Question: at which pressure does the lattice parameter c of NbWMo (P3m1) reach 2.770 Å, within 0.001 Å? Calculations with PBE in CP2K 2026.2 are used to find out. The available settings are 0, 2, 4 and 6 GPa, and no others can be run.

First run at 0 GPa: 2.784 Å. Current value too high. As pressure usually shortens the lattice parameters, 2 GPa is the setting to try now. It gives 2.777 Å. A straight line through the last two runs reaches the target at about 4.0 GPa. The nearest available setting is 4 GPa, which gives 2.770 Å. That is within the tolerance of the target, so the search stops here.